The pressure is sought at which the volume per atom of AlBN2 (P-6m2) reaches 11.00 Å³, within 0.09 Å³. This is answered by calculations with PBE+D3(BJ) in GPAW. The runs are limited to 0, 2, 4 and 8 GPa.

The starting point is 0 GPa. There, 12.12 Å³ is found. 2 GPa is chosen next. The reason is that the current value is too high and pressure lowers the volume per atom. The run at 2 GPa gives 11.40 Å³. A straight line through the last two results points to about 3.1 GPa. The closest available setting, 4 GPa, gives 10.94 Å³. This is within the tolerance, and the search ends.